The question now is at which thickness of a film with (100) faces the minimum direct gap of HfMoO5 (Pmn2_1) reaches 4.122 eV, to within 0.050 eV. I answer it with PBE0@PBE calculations in GPAW 26.7.0. The crystal structures had been relaxed beforehand with a different method, PBEsol. For this question I work with the settings 3.8, 5.7, 7.7 and 9.6 Å only, because those are the ones at which a run can be done.

At 7.7 Å I obtain 4.831 eV. The result lies above the target, and a second run is needed to find the direction. At 9.6 Å it comes out at 4.105 eV. This is close enough. The answer is 9.6 Å, where the value is 4.105 eV.